Question: which of the 9 crystals of three elements has a maximum zone-centre phonon frequency without LO shift of 665 cm⁻¹, within 20 cm⁻¹? I calculate the maximum zone-centre phonon frequency without LO shift with PET-MAD-S 1.6 in UPET, one candidate at a time.

From earlier calculations I already have the mean nearest-neighbour distance of each candidate:

| candidate | mean nearest-neighbour distance (Å) |
|---|---|
| CuAu3Sn4 (C2/m) | 2.7302 |
| ZrTaN2 (P-6) | 2.1611 |
| Sc5InN6 (P2/m) | 2.2389 |
| CuAgCl2 (R-3m) | 2.5965 |
| InAgSe2 (I-42d) | 2.6197 |
| GaIn4Bi5 (R3m) | 2.8669 |
| YTaC2 (R-3m) | 2.3216 |
| Y2In3N5 (Immm) | 2.3449 |
| Li4AgCl5 (I4/mmm) | 2.5316 |

Among crystals of three elements, a larger mean nearest-neighbour distance has mostly gone with a lower maximum zone-centre phonon frequency without LO shift in earlier results, so I let the mean nearest-neighbour distance guide my choice.

For ZrTaN2, the first candidate, the maximum zone-centre phonon frequency without LO shift is 709 cm⁻¹.

Too high. I switch to a larger mean nearest-neighbour distance, choosing Sc5InN6 at 2.2389 Å: 655 cm⁻¹.

This is the crystal I was looking for, and the search ends after two runs.